This search looked for the share of Al replaced by Ga that brought the mean nearest-neighbour distance of Al2AsP (Pmn2_1) to 2.3693 Å, within 0.0005 Å, using LDA calculations in CP2K. Only 0, 25, 50, 75 and 100 % were available as settings for the runs.

The first run, at 75 %, gave 2.3645 Å. Since the result was too low and a single run did not show the direction, 100 % was tried next. The value there was 2.3603 Å.

From the last two runs, a linear estimate placed the target near 46 %. The closest setting that could be used was 50 %, where the value was 2.3659 Å. The straight line through the two latest points met the target at about 20 %. At 25 %, the nearest available setting, the result was 2.3695 Å. This met the target within the tolerance. In all, four runs were made.